**Target density for RuSi (CsCl type) and the strain along [001] under uniaxial stress that gets there**

The question is at what strain along [001] under uniaxial stress the density of RuSi (CsCl type) reaches 8.46 g/cm³, to within 0.01 g/cm³. It is answered by calculations with RPBE in SIESTA 5.4.2. The set-up allows -4.5, -3, -1.5 and 0 % only, so any answer has to come from one of these.

The first run, at 0 %, gives 8.31 g/cm³.

Current result too low. Physically, stretching a crystal usually lowers its density. That points towards −3 %, which returns 8.45 g/cm³. That is within the tolerance of the target, so the search stops here after two runs.